Looking through crystals of space group R3m for the right effective electron mass

Among 9 crystals of space group R3m, I'm looking for one whose effective electron mass comes to 0.468 mₑ, within 0.020 mₑ. Method: r2SCAN in VASP, one candidate per run.

We already have the minimum direct gap for all candidates from earlier calculations:

```
candidate,minimum direct gap (eV)
Mg4PbTe4Se,1.86
ZnInPTe,0.90
CdZnS2,1.81
Sc4Al3N7,1.79
Al2Ga3P5,2.25
Al2Ga3N5,2.78
Ga4CdSb4Se,0.37
Al2Ga3As5,1.32
KTaS3,2.00
```

For crystals of space group R3m, previous results show the effective electron mass is mostly larger where the minimum direct gap is larger. We use this to pick the next candidate.

First candidate: Sc4Al3N7. Its effective electron mass comes out at 0.403 mₑ.

The result is below the target, so the next candidate should have a larger minimum direct gap. KTaS3 has 2.00 eV and comes out at 0.469 mₑ.

That matches the target of 0.468 mₑ, and the search is done after two runs.